Question: which of 11 crystals that contain magnesium has a bulk modulus of 41.1 GPa, within 5.0 GPa? The bulk modulus is calculated for one candidate at a time with SevenNet-0 in SevenNet 0.13.0.

Known formation energy per candidate, taken from previous calculations:

\begin{tabular}{lrr}
\hline
candidate & structure & formation energy (eV/atom) \\
\hline
Mg3Se2S & I-4m2 & -1.304 \\
Mg10AlBi & C2 & -0.013 \\
MgZnGe2O6 & R3 & -1.880 \\
MgCdSi2As4 & I-4 & -0.235 \\
Mg3Cd3SeS5 & Pmm2 & -0.920 \\
MgAuPt4 & P-6 & -0.316 \\
Mg2Zn2CdO5 & Cm & -1.843 \\
MgSiO3 & C2/m & -2.802 \\
Mg2AlGaIn2O8 & Pm & -2.240 \\
Mg6CdSn & P4/mmm & -0.090 \\
Mg2Sb2O7 & C2/m & -1.852 \\
\hline
\end{tabular}

Guide for the search: in crystals that contain magnesium, earlier results pair a higher formation energy mostly with a lower bulk modulus. First run on MgCdSi2As4: 59.3 GPa. A higher formation energy should lower the result. Candidate Mg10AlBi (−0.013 eV/atom) gives 39.1 GPa. This crystal is the one sought. Search complete.